Goal: find the biaxial strain in the (0001) plane at which ZnS (wurtzite) has an elastic constant C11 of 114.4 GPa (±0.6 GPa). All runs used PBEsol in Quantum ESPRESSO. Runs are only available at 0, +0.75, +1.5 and +2.25 %.

At 0 % the result is 127.0 GPa.
The value from the first run, at the edge of the available settings, is too high. That leaves one direction only, and +1.5 % gives 119.0 GPa.
A linear estimate from the last two runs points to about +2.36 %, so I ran the nearest setting, +2.25 %: 114.5 GPa.
That is within the tolerance, so the search stops here.